Among 12 crystals of space group I4mm, we look for one whose maximum zone-centre phonon frequency without LO shift equals 644 cm⁻¹ within 20 cm⁻¹. Quantum ESPRESSO calculates the maximum zone-centre phonon frequency without LO shift at the PBEsol level for one candidate at a time. Below, the table shows the mean atomic mass already available for all candidates.

```json
[
  {"candidate": "HfTiN2O", "mean atomic mass (u)": 54.07},
  {"candidate": "SrLaInO4", "mean atomic mass (u)": 57.91},
  {"candidate": "ZrTiGe2O6", "mean atomic mass (u)": 38.03},
  {"candidate": "YScInN3", "mean atomic mass (u)": 48.45},
  {"candidate": "NbVMo", "mean atomic mass (u)": 79.93},
  {"candidate": "SrLaAlO4", "mean atomic mass (u)": 45.36},
  {"candidate": "ScBiTeO2", "mean atomic mass (u)": 82.71},
  {"candidate": "TiNbMo", "mean atomic mass (u)": 78.91},
  {"candidate": "Hg2IBr", "mean atomic mass (u)": 152.00},
  {"candidate": "VSiGe", "mean atomic mass (u)": 50.55},
  {"candidate": "MoSiGe", "mean atomic mass (u)": 65.55},
  {"candidate": "YScGaN3", "mean atomic mass (u)": 40.93}
]
```

Earlier results for crystals of space group I4mm show that a higher mean atomic mass mostly goes with a lower maximum zone-centre phonon frequency without LO shift. This guides the choice of the next candidate.

1. The first calculation, for SrLaInO4, returns a maximum zone-centre phonon frequency without LO shift of 699 cm⁻¹.
2. Too high. The next choice is TiNbMo, with a higher mean atomic mass of 78.91 u, and it returns 238 cm⁻¹.
3. The straight line through the two latest results hits the target near a mean atomic mass of 60.42 u. MoSiGe, at 65.55 u, is the nearest remaining choice and returns 363 cm⁻¹.

The search ends without a match. The results so far and the search rule put the wanted crystal at a mean atomic mass between 57.91 u and 65.55 u, but no untried candidate falls in that range. The closest result belongs to SrLaInO4, at 699 cm⁻¹.